The maximum zone-centre phonon frequency without LO shift of crystals with the cubic perovskite structure and the search for a target value

The question is which of 10 crystals with the cubic perovskite structure reaches a maximum zone-centre phonon frequency without LO shift of 290.1 cm⁻¹, to within 10.0 cm⁻¹. Each candidate is calculated in turn using PBEsol in the unnamed plane-wave code.

The bulk modulus of each candidate is known from earlier calculations and is listed in the table below.

| candidate | bulk modulus (GPa) |
|---|---|
| BaTiO3 | 180 |
| CsZnF3 | 76 |
| ZrCdO3 | 169 |
| YAlO3 | 214 |
| TiBiO3 | 194 |
| InWO3 | 219 |
| SrNbO3 | 190 |
| CaNiCl3 | 61 |
| BaZrO3 | 163 |
| KTaO3 | 203 |

Earlier results for crystals with the cubic perovskite structure show that those with a higher bulk modulus mostly have a higher maximum zone-centre phonon frequency without LO shift. This was used to guide the choice of the next candidate. The first candidate is BaTiO3, and its maximum zone-centre phonon frequency without LO shift comes out as 467.1 cm⁻¹. The result is above the target, so we choose a crystal with a lower bulk modulus, namely CsZnF3 (76 GPa). It gives 295.2 cm⁻¹. The result matches the target of 290.1 cm⁻¹ within the tolerance, so this crystal is the one sought.